Among 13 crystals that contain copper, one with a maximum zone-centre phonon frequency without LO shift of 401.65 cm⁻¹ ± 20.00 cm⁻¹ is sought. Each candidate is calculated in turn, using PET-OMat-S in UPET 0.3.1. Candidates and their known mean atomic mass:

| candidate | structure | mean atomic mass (u) |
|---|---|---|
| In4Cu5Sn | Cm | 89.57 |
| CoCu | CsCl type | 61.24 |
| CrCuTe2 | P-3m1 | 92.69 |
| Zn2NiCu | Pmmm | 63.25 |
| Mg3Cu3Bi4 | P-43m | 109.95 |
| Ti3Cu7Mo3 | R3m | 67.41 |
| In2CuAuSn6 | C2 | 120.24 |
| FeCuSn2O6 | R3 | 45.28 |
| BaHfCuO4 | I4mm | 63.34 |
| LiCu2 | CdI2 type | 44.68 |
| Al5Cu5Ru2 | R3 | 54.56 |
| CoNi2Cu | P4mm | 59.97 |
| La2NiCuSb4 | P-4m2 | 110.89 |

The choice relies on earlier results for crystals that contain copper: where the mean atomic mass is higher, the maximum zone-centre phonon frequency without LO shift is mostly lower. First candidate: Ti3Cu7Mo3. Its maximum zone-centre phonon frequency without LO shift is 340.66 cm⁻¹. That is too low. Next comes a crystal with a lower mean atomic mass: CoNi2Cu, at 59.97 u. It gives 283.09 cm⁻¹. Against the rule of thumb, CoNi2Cu lies further from the target. So mean atomic mass does not decide alone. The search goes on. Because the result was too low, I looked for a lower mean atomic mass and chose LiCu2 at 44.68 u. I got 410.49 cm⁻¹. This crystal satisfies the search for 401.65 cm⁻¹. Total: three runs.